# Crystals that contain iron screened for a target net spin moment per atom

Which of 9 crystals that contain iron has a net spin moment per atom of 1.00 μB, within 0.06 μB? To answer this, the net spin moment per atom is calculated with PBE in Quantum ESPRESSO 7.5 for one candidate after another. Previous calculations provide the density of states near the Fermi level for all candidates, summarised here.

| candidate | DOS within 0.2 eV of the Fermi level (states/eV per atom) |
|---|---|
| ZnCdFeNi (Pmm2) | 0.623 |
| ZnFeNiAg (Pmm2) | 0.819 |
| MgFeO2 (R-3m) | 0.434 |
| Fe2Ni3Pt3 (P-4m2) | 0.816 |
| Ba2FeMoO6 (Fm-3m) | 0.200 |
| Fe3Ni (Cu3Au type) | 1.150 |
| Fe5NiRh4 (P4/m) | 1.121 |
| Fe2Co2Ni3Pt (Pmm2) | 0.742 |
| Nb3Ga2Fe3C2 (P-4m2) | 0.710 |

Among crystals that contain iron, a higher density of states near the Fermi level has mostly gone together with a larger net spin moment per atom in earlier results, and the search uses this to choose the next candidate.

A first calculation for Ba2FeMoO6 gives a net spin moment per atom of 0.40 μB.

The result is below the target. We therefore move to a crystal with a higher density of states near the Fermi level, namely MgFeO2 (0.434 states/eV per atom), which gives 1.00 μB.

With this result, the search for a crystal near 1.00 μB is complete.